## Finding a crystal with the wanted band gap among films that contain gallium

The target was a band gap of 0.603 eV, within 0.060 eV, and the candidates were 14 films that contain gallium. I calculated them one at a time with PBE in VASP. For each candidate, the mean nearest-neighbour distance from earlier calculations is shown in the table.

\begin{tabular}{lrrr}
\hline
candidate & crystal structure & film & mean nearest-neighbour distance (Å) \\
\hline
AlGa2In2P5(11-20) & R3m & 8.0 Å & 2.412 \\
Ga2O3(0001) & – & 9 Å, Ga at the surface & 1.899 \\
Ga2SbAs(010) & Pmc2\_1 & 14.6 Å & 2.546 \\
MnGa(110) & P4/mmm & 3.8 Å & 2.648 \\
Al3Ga3Sb3As2P(10-10) & P31m & 18.8 Å & 2.496 \\
YGa2(11-20) & P6/mmm & 12.7 Å & 2.713 \\
Ga4As3P(11-20) & R3m & 8.0 Å & 2.428 \\
Ga4CdAs4Se(11-20) & R3m & 6.2 Å & 2.482 \\
GaIn4As5(100) & Imm2 & 6.5 Å & 2.599 \\
Al4GaAs2P3(100) & Imm2 & 7.9 Å & 2.373 \\
Al6Ga4Sb5As5(100) & – & 8 Å, Sb at the surface & 2.498 \\
GaAu(010) & Pnma & 5.6 Å & 2.604 \\
AlGa2N3(010) & Imm2 & 4.8 Å & 1.871 \\
Al2GaSb2As(11-20) & P3m1 & 6.4 Å & 2.578 \\
\hline
\end{tabular}

In earlier results for films that contain gallium, the band gap was mostly smaller when the mean nearest-neighbour distance was larger, which I used to pick the next candidate. My first pick was Ga2SbAs(010), with a result of 0.178 eV. Since the value was too low, I went for AlGa2In2P5(11-20), with a smaller mean nearest-neighbour distance of 2.412 Å. It came out at 1.409 eV. A straight line through the last two results put the target at a mean nearest-neighbour distance of about 2.500 Å. Of the crystals left, Al6Ga4Sb5As5(100) came nearest (2.498 Å), and it gave 0.593 eV. That matched the target of 0.603 eV within the tolerance, which made this crystal the answer.